Using SIESTA with PBEsol, I went through 10 films that contain oxygen one at a time to find one with an ionisation energy of 6.72 eV, within 0.09 eV. For each candidate, the band gap from earlier calculations is as follows.

```
candidate,crystal structure,film,band gap (eV)
Hf3Ti2O10(100),–,"9 Å, Ti at the surface",1.480
SiSnSeO3(010),–,"9 Å, Se at the surface",0.667
SrHfO3(100),I4/mcm,5.7 Å,3.923
Li9AgO5(311),–,"14 Å, Ag at the surface",1.123
Li4WO4(101),I4/m,5.8 Å,1.271
ZnCdO2(11-20),P3m1,13.5 Å,0.599
MgO(10-10),wurtzite,11.4 Å,2.854
ScTaO4(001),P2/c,5.1 Å,2.909
ZrO2(010),Pnma,4.0 Å,4.740
HfO2(101),P4_2/nmc,11.7 Å,4.083
```

Past results on films that contain oxygen point one way. A larger band gap usually comes with a higher ionisation energy, and that helps decide what to try.

Starting with SrHfO3(100), the calculated ionisation energy is 4.97 eV. Too low. Going to a larger band gap, I picked ZrO2(010) (4.740 eV), which gives 7.15 eV. A linear estimate from the two most recent results suggests a band gap of approximately 4.579 eV. The nearest remaining candidate is HfO2(101), with 4.083 eV, which yields 6.75 eV. That matches the target of 6.72 eV, and the search is done after three runs.